The question addressed here is what biaxial strain in the (001) plane gives Sc3In2N5 (I4/mmm) a volume per atom of 11.87 Å³, allowing a deviation of 0.02 Å³. It is answered by calculations with PET-OMat-S in UPET 0.3.1. Runs can be carried out at -3, -2, -1 and 0 % and at no other settings.

A first calculation at 0 % gives a value of 12.15 Å³. So far the value is too high. It is known that stretching a crystal usually gives it more volume. The search therefore continues with −1 %, and the result is 12.01 Å³. Fitting a straight line to the two most recent points suggests about −2.0 %. The closest setting that can be used is −2 %, where the result is 11.87 Å³. This value meets the target within the tolerance, and the search is therefore complete.